I wanted to find out which of 12 crystals that contain aluminium had an effective electron mass of 0.22 mₑ, within 0.01 mₑ. The candidates were calculated one at a time with PBEsol in VASP.

The following table gives the minimum direct gap of the candidates, which had been calculated earlier.

| candidate | structure | minimum direct gap (eV) |
|---|---|---|
| YAlInN3 | Imm2 | 1.4 |
| ScAlGaInN4 | Imma | 2.1 |
| YAl5N6 | P2/m | 1.8 |
| Li2AlGaO4 | C2/m | 5.0 |
| Mg2Al3GaO8 | Cm | 3.4 |
| Al2GaN3 | Cm | 3.3 |
| YAl2Ga2InP6 | Cm | 1.2 |
| Li2AlGaO4 | Pmn2_1 | 3.8 |
| AlIn2As3 | Cm | 0.3 |
| Al2CO | I-42d | 2.2 |
| AlCuSe2 | R-3m | 1.7 |
| Li4AlGa3O8 | P1 | 3.6 |

The choice was guided by earlier results for crystals that contain aluminium, in which a larger minimum direct gap was mostly found together with a larger effective electron mass. The search began with ScAlGaInN4. Its effective electron mass came out as 0.24 mₑ. Because the result was too high, the search turned to a smaller minimum direct gap. YAl5N6, with a minimum direct gap of 1.8 eV, gave 0.41 mₑ. The result for YAl5N6 moved away from the target, against the rule of thumb, which showed that the minimum direct gap was not all that mattered. The search continued. Since the result was above the target, I moved to a smaller minimum direct gap and took YAl2Ga2InP6 (1.2 eV). This gave 0.22 mₑ. The result was within the tolerance, so this crystal was the one looked for.